We search 12 crystals that contain cadmium for one with a minimum direct gap of 0.404 eV (to within 0.050 eV), calculating candidates one by one with PBEsol in ABINIT. All structures had been relaxed with PBE before these calculations. The candidates and their known mean atomic mass are as follows.

```
candidate           mean atomic mass (u)
Tl2CdGeTe4 (I-42m)                   138
ZnCd2SeS2 (P3m1)                      72
CdZnS2 (P-4m2)                        60
CdSn2O5 (Cmcm)                        54
Zn4CdTe5 (I-4m2)                     101
Zn5CdTe6 (P3m1)                      100
ZnCdGe2O6 (R3)                        42
Zn2Cd2TeSe3 (Fmm2)                    90
ZnCd2Se2S (I-4m2)                     80
Cd2SeS (P3m1)                         84
Zn4CdS5 (I-4m2)                       53
MgCdGe2O6 (R3)                        38
```

For crystals that contain cadmium, earlier results suggest that the minimum direct gap is mostly smaller where the mean atomic mass is higher, and the search follows this trend.

1. Starting with Zn4CdTe5, we obtain a minimum direct gap of 0.828 eV.
2. The value is above the target. The next candidate should have a higher mean atomic mass. Tl2CdGeTe4 has 138 u, and it gives 0.411 eV.

The search ends here, since this crystal is the one that matches 0.404 eV.